## Matching the mean nearest-neighbour distance of Na3CuI4 (P-43m) to a target value through the share of Na replaced by Ag

The share of Na replaced by Ag at which the mean nearest-neighbour distance of Na3CuI4 (P-43m) reaches 2.76 Å, within 0.01 Å, is sought by calculations with PBE in VASP. No settings other than 0, 33.3, 66.7 and 100 % were considered in the runs.

At 100 %, the first run yields 2.73 Å. A value that is too low was obtained in the first run, which used the extreme setting. Only one side is therefore left, and 33.3 % is run next, giving 2.79 Å. The target is estimated at about 67 % by a straight line through the last two points. A run at 66.7 %, the nearest available setting, gives 2.76 Å. The target of 2.76 Å is met within the tolerance, and the search is stopped.